Finding the biaxial strain in the (0001) plane that gives NbN (NiAs type) the basal-plane Drude plasma energy we want

The question here is simple: which biaxial strain in the (0001) plane gives NbN (NiAs type) a basal-plane Drude plasma energy of 3.346 eV, to within 0.020 eV? We answer it step by step with PBEsol calculations in VASP 6.6.1. Only the following settings are available for the runs: -2, -1, 0, +1 and +2 %.

We begin at −2 %, which gives 3.055 eV. As the first run was made at an end of the range and fell short, there is just one direction left to explore. Trying 0 % gives 3.265 eV. A linear estimate from the last two runs points to about +0.8 %. The nearest setting we can use is +1 %, and it gives 3.343 eV. That is close enough to the target of 3.346 eV, and we can stop.